### Selecting a crystal by c-axis Drude plasma energy from crystals of space group P4mm

The task is to find, among 10 crystals of space group P4mm, one with a c-axis Drude plasma energy of 3.53 eV within 0.10 eV. Candidates are calculated one by one with PBEsol in VASP 6.6.1. Each candidate's Fermi velocity, as found in earlier calculations, appears in the table below.

```
candidate  mean Fermi velocity (×10⁵ m/s)
Ti2CuRu                              2.74
Ta2CuRu                              3.95
TiAlCuRh                             3.18
Nb2CuRu                              3.46
IrRuSiGe                             4.99
TiAlRhIr                             3.05
TiTaNb2                              3.99
Ti2CuRh                              2.58
NbW2Mo                               7.57
CuRuMo2                              2.60
```

For crystals of space group P4mm, earlier results link a higher Fermi velocity to a higher c-axis Drude plasma energy in most cases. The choice of the next candidate follows this trend.

The search starts with IrRuSiGe, which gives 5.33 eV. This is too high, so the next candidate has a lower Fermi velocity: TiAlRhIr, at 3.05 ×10⁵ m/s. It gives 2.13 eV. A straight line through the two latest results gives about 3.90 ×10⁵ m/s for the Fermi velocity. The nearest candidate left, Ta2CuRu at 3.95 ×10⁵ m/s, gives 3.49 eV. The result lies within the tolerance, so this crystal is the one sought. The search took three runs.